**Matching a target minimum direct gap across crystals that contain lithium**

We search 10 crystals that contain lithium for one with a minimum direct gap of 0.429 eV, within 0.060 eV, and calculate each candidate in turn with LDA in FLEUR. We relax the crystal structures with PBE before these calculations. The table lists the mean atomic mass of each candidate, which is already known.

| candidate | structure | mean atomic mass (u) |
|---|---|---|
| Li3As | Fm-3m | 23.94 |
| Li3LaSbP | P3m1 | 52.08 |
| LiYTeO | P3m1 | 59.86 |
| LiSbO2 | R-3m | 40.17 |
| Li3LaBiP | P3m1 | 66.61 |
| Li2ZrN2 | P-3m1 | 26.62 |
| Li2Zn2AsP | R3m | 41.76 |
| Li5TaO5 | C2/m | 26.88 |
| Li2ZnO2 | P2_1/c | 22.25 |
| Li3LaAsP | P3m1 | 44.27 |

The choice of candidates follows earlier results for crystals that contain lithium, in which those with a higher mean atomic mass mostly show a smaller minimum direct gap.

For Li3LaAsP, the first candidate, we get 0.836 eV.

Too high, so we pick Li3LaSbP, with a higher mean atomic mass of 52.08 u, and get 0.948 eV.

Li3LaSbP moves the result away from the target, which shows the limits of the mean atomic mass as a guide. Since the value is too high, we try LiYTeO, which has a higher mean atomic mass (59.86 u). It gives 0.417 eV.

That makes this crystal the one we want, and we stop here.